SnSe (single layer): biaxial strain in its plane needed for a chosen band gap

For SnSe (single layer), the biaxial strain in its plane is varied until the band gap is 0.82 eV within 0.03 eV. Each run is a PBEsol calculation in VASP. Possible settings: 0, +1.5, +3 and +6 % only.

First run at 0 % gives 0.67 eV.
Result too low at the extreme setting used first. Only one side is left to try, starting with +3 %: 0.93 eV.
Drawing a straight line through the last two results puts the target near +1.7 %. Next run at +1.5 %, the nearest available, gives 0.80 eV.
Close enough to 0.82 eV, and the search stops here.

Runs described so far, listed in the order made:

```json
[
  {"strain (%)": 0, "band gap (eV)": 0.67},
  {"strain (%)": 3, "band gap (eV)": 0.93},
  {"strain (%)": 1.5, "band gap (eV)": 0.80}
]
```